Among 15 crystals with the cubic perovskite structure, one is sought whose lattice parameter a is 4.08 Å within 0.09 Å. Calculations with r2SCAN in the unnamed plane-wave code are run on one candidate after another. Already known for all candidates is the mean atomic mass, listed below.

```
candidate  mean atomic mass (u)
CsCaF3                    46.00
CsPbI3                   144.16
SrSnO3                    50.87
CsSnBr3                   98.27
CsSnI3                   126.46
RbWO3                     63.46
AgWO3                     67.94
CsSnF3                    61.72
KMgF3                     24.08
BaZrO3                    55.31
BaZrSe3                   93.09
KCoF3                     31.01
BaZrS3                    64.95
KPdF3                     40.50
CaLiF3                    20.80
```

The choice is guided by earlier results for crystals with the cubic perovskite structure. There, crystals with a higher mean atomic mass mostly had a larger lattice parameter a. First up is BaZrS3, with a lattice parameter a of 5.03 Å. That is too high, so next is a crystal with a lower mean atomic mass. This is KMgF3, at 24.08 u, and it gives 3.98 Å. By a linear estimate, the target needs a mean atomic mass of about 27.97 u. Among the remaining crystals, KCoF3 is closest at 31.01 u. Its result is 4.04 Å. That matches 4.08 Å within the tolerance, so this is our crystal.